The aim was a band gap of 1.4 eV for WTeSe (R3m), with a tolerance of 0.1 eV, reached by varying the number of layers. All runs were done in the unnamed code at the PBE+D3(BJ) level. Runs were available for 1, 2, 3 and 4 layers, and only for these.

The search began at 2 layers, which gave 0.9 eV.

Since the result was too low and a single run gave no direction, a second run followed at 4 layers. The result was 0.0 eV.

Since the last change went in the wrong direction, the search turned to 1 layer. The result was 1.4 eV.

This lay close enough to 1.4 eV, and the search was ended after three runs.